## Search over share of Mo replaced by Nb for the target mean nearest-neighbour distance of Mo (bcc)

This entry tracks a search for the share of Mo replaced by Nb that brings the mean nearest-neighbour distance of Mo (bcc) to 2.769 Å, within 0.006 Å, using PBEsol calculations in VASP. Bear in mind that we can only look at 0, 25, 50, 75 and 100 %, since those are the settings for which runs can be done here.

The search begins at 0 %, which gives 2.712 Å. The first run sat at one end of the available settings and its value came out too low. That leaves only the settings on one side, so the next run uses 25 %, which gives 2.737 Å. A straight-line estimate through the last two runs lands at about 57 %. Since 50 % is the nearest available setting, that was run next, giving 2.766 Å. That is close enough to the target of 2.769 Å, and the search ends.

For reference, here are the runs from this entry in the order in which they were done.

| share replaced (%) | mean nearest-neighbour distance (Å) |
|---|---|
| 0 | 2.712 |
| 25 | 2.737 |
| 50 | 2.766 |